Using GPAW 26.7.0 at the PBEsol level, we search for the biaxial strain in its plane at which NbSe2 (single layer) attains a mean nearest-neighbour distance of 2.5898 Å, to within 0.0006 Å. Runs are available exclusively at -0.5, 0, +0.5 and +1 %, and no intermediate settings were examined.

The search begins at +1 %, where the value is 2.5933 Å. The present value is too high. Because stretching a crystal usually moves its atoms apart, the appropriate next setting is +0.5 %, and this yields 2.5894 Å.

The target is reproduced within the tolerance, and the search terminates at this point. Interpolation between runs places the exact target of 2.5898 Å at approximately +0.551 %.